### The pressure needed for a set volume per atom of Al2AsP (Cm)

At which pressure does the volume per atom of Al2AsP (Cm) reach 20.942 Å³, within 0.070 Å³? Answered by PBEsol calculations in VASP. Settings other than 0, 1.5, 3 and 6 GPa cannot be run.

Beginning at 0 GPa: 21.647 Å³. Pressure lowers the volume per atom. With the value too high, this points to 3 GPa, which gives 20.900 Å³.

The target of 20.942 Å³ is met within tolerance, so the search stops here. Interpolated between the runs, the setting for exactly 20.942 Å³ is about 2.83 GPa.